Which biaxial strain in the (001) plane yields a Fermi velocity of 6.49 ×10⁵ m/s (within 0.01 ×10⁵ m/s) for InBSbAs (Pmm2)? We answer with PBEsol calculations in VASP 6.6.1. Runs are possible at -1, -0.5, 0, +0.5 and +1 %, and at no other setting.

We begin with 0 %. The result is 6.53 ×10⁵ m/s.

That is too high, and one run does not show which way to go, so we try +0.5 %. It gives 6.58 ×10⁵ m/s.

The last two runs, joined by a straight line, reach the target near -0.40 %. The run at -0.5 %, the nearest setting, returns 6.50 ×10⁵ m/s.

That is close enough to the target 6.49 ×10⁵ m/s, and the search ends. It takes three runs in total.